**Screening crystals of space group Cmc2_1 for a wanted value of the Debye temperature**

Which of 10 crystals of space group Cmc2_1 has a Debye temperature of 199.35 K, within 8.00 K? The Debye temperature is calculated for one candidate at a time with SevenNet-l3i5 in SevenNet.

The table gives the known mean atomic mass of all candidates.

| candidate | mean atomic mass (u) |
|---|---|
| BaSrZnP2 | 70.46 |
| Ga4CO4 | 39.43 |
| Si5Sn | 43.19 |
| BaSrHgP2 | 97.50 |
| BaSrCdP2 | 79.86 |
| MoP2 | 52.63 |
| Li4SnS3O | 28.74 |
| YTaO4 | 55.64 |
| LuTaO4 | 69.99 |
| Ca2Nb2O7 | 34.36 |

A guide for the search comes from earlier results for crystals of space group Cmc2_1. Within this group, a higher mean atomic mass mostly goes with a lower Debye temperature. The first run is for MoP2 and gives 440.36 K. The result lies above the target, which points to a higher mean atomic mass. The next candidate is BaSrCdP2, with 79.86 u, and it gives 230.05 K. Because the last result exceeds the target, BaSrHgP2 is taken next for its higher mean atomic mass of 97.50 u. Its result is 201.02 K. This value satisfies the tolerance, and the search among the crystals stops with this one.